The mean nearest-neighbour distance of Zn3P2 (Pn-3m) should come to 2.371 Å, within 0.004 Å. The pressure that achieves this is sought with PET-OMAD-S in UPET 0.3.1. The available settings are 0, 4, 8 and 12 GPa, and nothing in between can be run.

Run one: 12 GPa, giving 2.343 Å.

Current value: too low. It is known that pressure usually brings the atoms closer together. Accordingly, 8 GPa comes next and gives 2.369 Å.

That is within the tolerance of the target, so the search ends.